# Pressure needed to reach a target volume per atom for BaZrAl2O6 (P4/mmm)

Using VASP 6.6.1 with optB88-vdW, we look for the pressure at which the volume per atom of BaZrAl2O6 (P4/mmm) comes to 10.627 Å³, to within 0.040 Å³. Runs are possible only at 0, 5, 10 and 20 GPa.

First run: 10 GPa, giving 10.148 Å³.

So far the result is too low. Because pressure lowers the volume per atom, the search turns to 0 GPa. The run there gives 10.628 Å³. The target of 10.627 Å³ is met within the tolerance, and the search is complete after two runs.